Adjustment of biaxial strain in the (100) plane to obtain a prescribed onset of strong absorption for Mg2SiSnAs4 (I-4)

This section describes a search for the biaxial strain in the (100) plane that brings the onset of strong absorption of Mg2SiSnAs4 (I-4) to 2.713 eV, with a tolerance of 0.008 eV. All runs use mTASK in VASP. Prior to these calculations, all structures were relaxed with HSE06. Runs are restricted to the settings -2, -1, 0, +1 and +2 %.

The search is started at -2 %, where 2.877 eV is found. With the first run made at a limit of the range and its value too high, settings on only one side are left for consideration. -1 % is selected next. The result is 2.863 eV. Since the last change brought the value closer but not yet to the target, a run at 0 %, beyond the previous setting, is carried out and yields 2.828 eV. Moving on in the same direction, a run at +2 % is made, giving 2.708 eV. The target is thereby met within the tolerance, so no further runs are made.

The table below lists each run described above, in the order of execution.

```json
[
  {"strain (%)": -2, "onset of absorption above 10 per μm (eV)": 2.877},
  {"strain (%)": -1, "onset of absorption above 10 per μm (eV)": 2.863},
  {"strain (%)": 0, "onset of absorption above 10 per μm (eV)": 2.828},
  {"strain (%)": 2, "onset of absorption above 10 per μm (eV)": 2.708}
]
```